# A search among crystals with the rutile structure for a given density

Which of 16 crystals with the rutile structure has a density of 5.4 g/cm³, within 0.3 g/cm³? To find out, we calculate the density for one candidate after another with PBE in the unnamed plane-wave code.

We already have the mean atomic mass for all candidates, and it is listed here.

```
candidate  mean atomic mass (u)
In2O                       81.9
GeBi2                     163.5
Sr2C                       62.4
RuPb2                     171.8
IrO2                       74.7
Pd2Re                     133.0
Co2O                       44.6
VO2                        27.6
Be2Te                      48.5
Ru2Se                      93.7
MoS2                       53.4
Mg2O                       21.5
MnO2                       29.0
PN2                        19.7
MgF2                       20.8
PbS2                       90.4
```

Among crystals with the rutile structure, a higher mean atomic mass has mostly gone together with a higher density in earlier results. We use this to choose the next candidate.

The search begins with RuPb2, at 10.6 g/cm³. Because the result is too high, we choose In2O next, whose mean atomic mass of 81.9 u is lower. Its value is 4.9 g/cm³. A linear estimate based on the last two results points to a mean atomic mass of about 89.8 u. Among the candidates still open, PbS2 (90.4 u) is nearest, giving 5.4 g/cm³. With this result the search is complete, as this crystal is the one we set out to find.